This section seeks the pressure at which GaInN2 (P3m1) attains a minimum direct gap of 0.36 eV, to within 0.01 eV, using PBE as implemented in Quantum ESPRESSO. Calculations are available only at 0, 2, 4, 6 and 8 GPa, so the answer can be given only in terms of these settings.

The first setting tried is 0 GPa, which gives 0.23 eV.
With the first run at one end of the range producing a value that was too low, only settings lying on one side were left to examine. Of these, 4 GPa came next, and the result was 0.32 eV.
From a straight line through the last two results, the target should be reached at about 5.8 GPa, and the run at the nearest available setting, 6 GPa, yields 0.37 eV.
No further calculation is required, as this result already lies within the tolerance.